## Target density within a set of crystals of space group I-42d

Goal: find which of 12 crystals of space group I-42d has a density of 2.310 g/cm³, within 0.100 g/cm³. Candidates are calculated one at a time with PBEsol+D3(BJ) in GPAW.

The mean atomic mass is available for all candidates:

| candidate | mean atomic mass (u) |
|---|---|
| AlAuTe2 | 120 |
| AgGaS2 | 60 |
| AlAgTe2 | 98 |
| AlAgSe2 | 73 |
| MgGeP2 | 40 |
| GaAlP2 | 40 |
| ZnSnAs2 | 83 |
| MgSiAs2 | 51 |
| ZnSnP2 | 62 |
| InAlN2 | 42 |
| MgSiP2 | 29 |
| GaAgSe2 | 84 |

In earlier results for crystals of space group I-42d, the density is mostly higher where the mean atomic mass is higher. This is used to pick candidates. GaAlP2 comes first and gives 3.278 g/cm³. Since the value is too high, we pick MgSiP2, whose mean atomic mass is lower at 29 u. The result is 2.352 g/cm³. This crystal fits the target within tolerance, so the search stops here.